Which of the crystals of space group P2/m has the wanted Young's modulus

Which crystal, of 12 crystals of space group P2/m, reaches a Young's modulus of 325.23 GPa, within 8.00 GPa? Candidates are calculated singly with SevenNet-l3i5 in SevenNet.

Each candidate's mean nearest-neighbour distance is already known from earlier calculations, as listed below.

| candidate | mean nearest-neighbour distance (Å) |
|---|---|
| FeCoNiPd | 2.575 |
| MnCrB8 | 1.788 |
| CuAgAu2Sn4 | 2.787 |
| Ni2CuAgSn4 | 2.600 |
| Al7Co5Pt2 | 2.463 |
| TiTa2RuO8 | 1.986 |
| AlCuSb4O12 | 2.020 |
| Ni2CuPdSn4 | 2.618 |
| Mn2FeNi | 2.437 |
| Co2NiRuSi8 | 2.315 |
| TiNb2RuO8 | 1.988 |
| TiRu3O8 | 1.960 |

Among crystals of space group P2/m, a larger mean nearest-neighbour distance has mostly gone with a lower Young's modulus in earlier results. The choice follows this trend. First: FeCoNiPd. Result: 177.73 GPa. Since the value is too low, AlCuSb4O12 is tried next for its smaller mean nearest-neighbour distance of 2.020 Å. It gives 135.87 GPa. Contrary to the guide, AlCuSb4O12 moves the result away from the target. Other factors besides the mean nearest-neighbour distance matter here. The search continues. Since the value is too low, MnCrB8 is tried next for its smaller mean nearest-neighbour distance of 1.788 Å. It gives 330.53 GPa. A match. Search finished after three runs.